## On the biaxial strain in the (001) plane required for a prescribed in-plane stress of CoNiSiGe (P2_1)

At which biaxial strain in the (001) plane does the in-plane stress of CoNiSiGe (P2_1) attain 4.48 GPa, within a tolerance of 0.50 GPa? This question is addressed by PBE calculations in GPAW 26.7.0. In the present work, only the settings -2, -1, +1 and +2 % were accessible to calculation.

A first calculation is made at -2 %, giving -4.94 GPa.

The current value is too low. As more stretching needs more tensile stress, the appropriate next setting is +1 %, for which the calculation returned 2.19 GPa.

A linear estimate based on the last two runs places the target near +2.0 %. The closest available setting is +2 %, which yields 4.20 GPa.

The value thus meets the target of 4.48 GPa within the stated tolerance, and the search ends here after three runs.